A search over crystals that contain carbon for a set density

We have 12 crystals that contain carbon. We look for one with a density of 4.077 g/cm³, within 0.300 g/cm³. Each candidate is calculated separately with PBEsol, using GPAW 26.7.0. Each candidate comes with a known mean atomic mass, shown in the table.

| candidate | structure | mean atomic mass (u) |
|---|---|---|
| Hf3Ta3Al6C10 | P-3m1 | 61.83 |
| SiSn2CO8 | Cmmm | 33.79 |
| Nb2MoCN2 | P3m1 | 53.63 |
| Ti2SiC | Imm2 | 33.96 |
| MgAlHC | P4/mmm | 16.08 |
| Zr2Ga6C | Fm-3m | 68.09 |
| Al8C5 | R-3m | 21.22 |
| NbVC | P2_1/m | 51.95 |
| Si9Ge2C | P3m1 | 34.17 |
| GePb6C | Pm | 165.98 |
| HfTa4NbC6 | P3m1 | 88.94 |
| ZrAlC2 | R-3m | 35.56 |

What do earlier results tell us? For crystals that contain carbon, the density is mostly higher when the mean atomic mass is higher. We pick candidates with this in mind.

For Hf3Ta3Al6C10, the first candidate, we get 8.992 g/cm³. Too high. We move to a lower mean atomic mass and choose MgAlHC (16.08 u). This gives 2.697 g/cm³. The last two results define a straight line. On it, the target falls at a mean atomic mass of about 26.11 u. Al8C5 comes closest, with 21.22 u, and gives 2.932 g/cm³. The value is below the target. The next candidate should have a higher mean atomic mass. We take Si9Ge2C, whose mean atomic mass is 34.17 u. The result is 2.992 g/cm³. The result lies below the target. So we turn to NbVC, which has a higher mean atomic mass of 51.95 u. Its value is 7.012 g/cm³. A linear estimate from the last two results gives a mean atomic mass of about 38.97 u. Among the crystals left, ZrAlC2 is nearest, at 35.56 u. There we get 5.227 g/cm³. Summary of the search. Lower bound on the mean atomic mass: 34.17 u. Upper bound: 35.56 u. Both bounds follow from the results so far and the search rule. Untried candidates in this range: none. Closest result: Si9Ge2C, with 2.992 g/cm³.